# In search of the right share of As replaced by P: the density of Al3Ga2InAs6 (Cm)

Calculations with PET-OMAD-S, performed in UPET 0.3.1, are used to locate the share of As replaced by P at which Al3Ga2InAs6 (Cm) has a density of 3.73 g/cm³, within 0.06 g/cm³. Within this study, a crystal can be computed at 0, 33.3, 50, 75 and 100 % only.

A first calculation at 33.3 % yields 4.23 g/cm³. The value exceeds the target. Since one point alone gives no direction, a further run follows at 50 %, yielding 4.04 g/cm³. On a linear estimate from the last two runs, the target lies near 77 %. The nearest setting on offer is 75 %, with a result of 3.74 g/cm³. The value is acceptably close to 3.73 g/cm³, and no further runs are required.

Taken together, the runs described above are set out in the table that follows, in chronological order.

| share replaced (%) | density (g/cm³) |
|---|---|
| 33.3 | 4.23 |
| 50 | 4.04 |
| 75 | 3.74 |